# Locating the share of In replaced by Sb at which In (I4/mmm) attains a prescribed density

This section follows a search for the share of In replaced by Sb that gives In (I4/mmm) a density of 7.442 g/cm³, within 0.030 g/cm³, the density being calculated with PBE in the unnamed code. The search is confined to the settings 0, 37.5, 50, 87.5 and 100 %, since these are the only ones at which a run can be made.

The first run, at 87.5 %, gives 7.355 g/cm³. The value so far lies below the target, but one run alone does not reveal the direction in which to move, so a second is made at 50 %, giving 7.068 g/cm³.

Drawing a straight line through the last two points, one expects the target near 99 %. The run at 100 %, the nearest setting to this, yields 7.444 g/cm³. This lies within the tolerance, and the search ends here.